We have 10 crystals that contain germanium and want one whose effective hole mass is 2.183 mₑ, give or take 0.080 mₑ. The effective hole mass is calculated with r2SCAN+rVV10 in VASP, one candidate at a time. Earlier calculations already give the minimum direct gap of each candidate, listed below.

```
candidate	structure	minimum direct gap (eV)
GeH	P-3m1	1.3
ScGeBi3S7	P3m1	1.2
GeSnPb2F8	P4mm	3.8
GeBi3SbSe7	P3m1	0.5
Sc4GeTe7	P-3m1	1.2
Mg2SiGeO6	R3	5.7
GeSnSeS	P2_1/m	1.1
Ge4Te3Se	Pmc2_1	0.6
Ge2Sn2Te3Se	Pm	0.7
GeBi2Sb2Se7	P3m1	0.4
```

Earlier results for crystals that contain germanium show that those with a larger minimum direct gap mostly have a larger effective hole mass. We use this to guide the choice.

Our first calculation, for Sc4GeTe7, gives 0.403 mₑ.

The result is below the target, so the next pick has a larger minimum direct gap. That is Mg2SiGeO6, with 5.7 eV, and it gives 2.167 mₑ.

This crystal meets the target of 2.183 mₑ, which completes the search.